For SiO2 (rutile), the pressure is varied until the volume per atom reaches 8.037 Å³, within 0.010 Å³. Each value comes from PBE in SIESTA. Runs are only possible at the settings 0, 2.5, 5 and 7.5 GPa.

Starting at 0 GPa, the result is 8.113 Å³. The current result is too high, and pressure lowers the volume per atom. The search therefore moves to 2.5 GPa and obtains 8.035 Å³. With this result inside the tolerance, the search is complete. Exactly 8.037 Å³ would need about 2.44 GPa, interpolated from the runs.